Finding the strain along [001] under uniaxial stress at which TaNbCo4 (F-43m) reaches a target density

At what strain along [001] under uniaxial stress does TaNbCo4 (F-43m) reach a density of 11.45 g/cm³, within 0.01 g/cm³? Calculations with PBEsol in GPAW can answer that, as follows. Only the following settings can be run: -1, 0, +1 and +2 %.

I started at 0 %, which gives 11.49 g/cm³. The value so far is too high. Since stretching a crystal usually lowers its density, the next setting to try is +2 %, which gives 11.41 g/cm³. A straight line through the last two runs reaches the target at about +1.0 %. The nearest available setting is +1 %, which gives 11.45 g/cm³. That is within tolerance of the target, so the search stops here.